**A search among crystals that contain nitrogen for a prescribed effective hole mass**

This study searches 11 crystals that contain nitrogen for an effective hole mass of 0.527 mₑ within 0.010 mₑ. Each candidate is evaluated in turn with mBJ as implemented in VASP 6.6.1. The geometries used here were obtained from earlier relaxations with PBEsol. Previously computed values of the band gap are collected for all candidates in the following table.

```
candidate    structure  band gap (eV)
ZnSiN2            R-3m           3.66
ScGaN2            R-3m           2.45
YScAl4N6            Pm           2.26
GaBN2              R3m           4.07
BN            wurtzite           6.69
Al10GaInN12       C2/m           4.65
Sc2AlInN4         R-3m           2.34
Ca6AsPN2        Pmn2_1           1.82
Al3Ga2InN6          Cm           3.57
InBN2            P-4m2           1.66
AlBN2             P3m1           5.66
```

In the case of crystals that contain nitrogen, earlier work shows that a larger band gap is largely associated with a larger effective hole mass, and the search is steered accordingly. We begin with Al3Ga2InN6, for which the effective hole mass is 0.734 mₑ. With the value too high, a smaller band gap is sought, and InBN2 (1.66 eV) is selected. It returns 0.492 mₑ. From a linear estimate through the last two points, the target should lie at a band gap of approximately 1.94 eV. We therefore calculate Ca6AsPN2 (1.82 eV), the nearest remaining candidate, obtaining 0.527 mₑ. The result agrees with 0.527 mₑ within the tolerance, so this crystal is the one sought.